For GaAs (Pa-3), the question is which pressure brings the volume per atom to 20.50 Å³, within 0.05 Å³. This is answered by calculations with PBEsol in GPAW. Runs are limited to 0, 1, 2 and 4 GPa, and no intermediate settings are available.

The initial calculation at 0 GPa yields 21.06 Å³. Physically, pressure lowers the volume per atom. As the value so far is too high, the next run was made with 2 GPa, which yields 20.50 Å³. The result is within the tolerance of the target value, so no further runs are needed.